I ran PBE in VASP to find the biaxial strain in the (10-10) plane at which SiO2 (P6_222) reaches a mean nearest-neighbour distance of 1.6197 Å. The tolerance was 0.0005 Å. The runs are limited to -0.8, 0, +0.8 and +1.6 %.

At 0 %, the first result is 1.6230 Å. The current value is too high. The relevant fact here is that stretching a crystal usually moves its atoms apart. Following it, the next setting is -0.8 %. That run gives 1.6195 Å. That result meets the target within the tolerance. No further runs are needed.